The question is at which share of Na replaced by K the mean nearest-neighbour distance of Na2Se (antifluorite) reaches 3.2286 Å, within 0.0200 Å. I answered it with PET-OMAD-S calculations in UPET. At the moment the only settings I can compute are 0, 12.5, 50, 87.5 and 100 %.

I started at 12.5 %. That gives 2.9563 Å. That lies below the target. A second run at 50 % was needed to find the direction. It gives 3.1374 Å.

The change went the right way but fell short. Going on to 87.5 % gives 3.2267 Å. That result meets the target within the tolerance. No further runs are needed.